Which of the crystals that contain potassium comes closest to a target minimum direct gap?

Problem: among 13 crystals that contain potassium, find one with a minimum direct gap within 0.1 eV of 4.4 eV. Method: PBEsol, in VASP 6.6.1, calculating one candidate after another.

The mean atomic mass is already known for every candidate, as listed below.

| candidate | mean atomic mass (u) |
|---|---|
| KBaZrNbO6 (F-43m) | 45.7 |
| KAuCl4 (P2_1/c) | 63.0 |
| KLiTa2O6 (R32) | 50.4 |
| KCdCl3 (cubic perovskite) | 51.6 |
| KNaTe (Pnma) | 63.2 |
| Rb2KTaO8 (I-42m) | 43.2 |
| K2PbO3 (Cmcm) | 55.6 |
| CsK2Bi (Heusler) | 105.0 |
| K2BaGeO4 (I-4) | 44.0 |
| K2TaNbO6 (Fm-3m) | 44.8 |
| KLaC2O6 (C2/m) | 29.8 |
| CsKSe (half-Heusler) | 83.7 |
| K2NbBiO6 (R3) | 47.6 |

For crystals that contain potassium, earlier results suggest that the minimum direct gap tends to be smaller when the mean atomic mass is higher. We let this guide the search.

Our first choice is K2PbO3, which gives 1.1 eV. The result is below the target. The next candidate should have a lower mean atomic mass, so we take KLaC2O6 (29.8 u) and obtain 4.4 eV. This is the crystal we were looking for, so the search ends after two runs.